This section locates the strain along [11-20] under uniaxial stress at which the calculated volume per atom of Ta2Al3Co (R-3m) equals 14.479 Å³, within 0.006 Å³. All runs use r2SCAN+rVV10 in the unnamed plane-wave code. The accessible settings are restricted to -0.5, 0, +0.5 and +1 %.

At 0 %, the initial calculation yields 14.438 Å³.

+1 % is chosen next because the value is too low and stretching a crystal usually gives it more volume. This run gives 14.518 Å³.

Drawing a straight line through the last two results points to about +0.51 %. The run at +0.5 %, closest to this, gives 14.478 Å³.

This lies within the tolerance, and the search ends after three runs.